Among 11 oxygen vacancies, the aim is to find one with a defect formation energy of 5.379 eV, within 0.100 eV. The defect formation energy is calculated with r2SCAN in VASP, one candidate at a time.

The starting point is the maximum shift of a host atom of each candidate, taken from earlier calculations. The table lists them.

```
candidate  crystal structure                                      defect  max. shift of a host atom (Å)
Mg4HfTiO8             P222_1   O vacancy (site 2 of 4), cell of 27 atoms                           0.05
AlAgO2                  R-3m                 O vacancy, cell of 27 atoms                           0.52
SiO2                    C2/c   O vacancy (site 3 of 5), cell of 23 atoms                           0.22
Na2MoO4               spinel                 O vacancy, cell of 27 atoms                           0.34
Ta3NbO10                  Pm  O vacancy (site 7 of 10), cell of 27 atoms                           0.95
AlInO3                   R3c                 O vacancy, cell of 39 atoms                           0.41
ReW2O9                  Cmmm   O vacancy (site 1 of 4), cell of 23 atoms                           0.25
LaTaO4                P2_1/c   O vacancy (site 1 of 4), cell of 23 atoms                           0.15
Ba2CdWO6               Fm-3m                 O vacancy, cell of 29 atoms                           0.74
KNbO3                   Amm2   O vacancy (5-fold site), cell of 29 atoms                           0.16
CsP2H5O8                 P-1   O vacancy (site 7 of 8), cell of 31 atoms                           1.05
```

In oxygen vacancies, the defect formation energy and the maximum shift of a host atom have mostly varied in opposite directions in earlier results. The search relies on this tendency when choosing candidates.

The O vacancy in Mg4HfTiO8 is calculated first. The result is 6.942 eV. This result is too high. A crystal with a larger maximum shift of a host atom is taken next. This is the O vacancy in AlAgO2, with a maximum shift of a host atom of 0.52 Å, and it gives 5.102 eV. Drawing a straight line through the two latest results gives a maximum shift of a host atom of roughly 0.45 Å. Among those left, the O vacancy in AlInO3 lies nearest, at 0.41 Å. It yields 5.326 eV. This is the crystal that was looked for. No further candidate needs to be examined.